The aim is to find, among 10 crystals of three elements, one with a transverse speed of sound of 5.137 km/s, give or take 0.050 km/s. Candidates are calculated one by one with PBEsol in VASP. The mean atomic mass of each candidate is already known and is listed below.

| candidate | structure | mean atomic mass (u) |
|---|---|---|
| Al5As3P2 | R3m | 42.2 |
| La3YAs4 | Pm-3m | 100.7 |
| AlIn4As5 | I-4m2 | 86.1 |
| K3AgBr4 | Pm-3m | 68.1 |
| Sr3PbO | Pm-3m | 97.2 |
| TiAlCu2 | Heusler | 50.5 |
| Ni2PtSi4 | R-3m | 60.7 |
| FeNiPt2 | Pmmm | 126.2 |
| Ga2CoRu | Heusler | 74.9 |
| SrAl2C2 | P-3m1 | 33.1 |

In earlier results for crystals of three elements, a lower transverse speed of sound mostly came with a higher mean atomic mass, so the mean atomic mass serves as a guide.

1. The first candidate is Sr3PbO, with a transverse speed of sound of 2.508 km/s.
2. Since the value falls short, we turn to SrAl2C2, with a lower mean atomic mass of 33.1 u. The result is 5.158 km/s.

That matches 5.137 km/s closely enough, so this crystal is the one.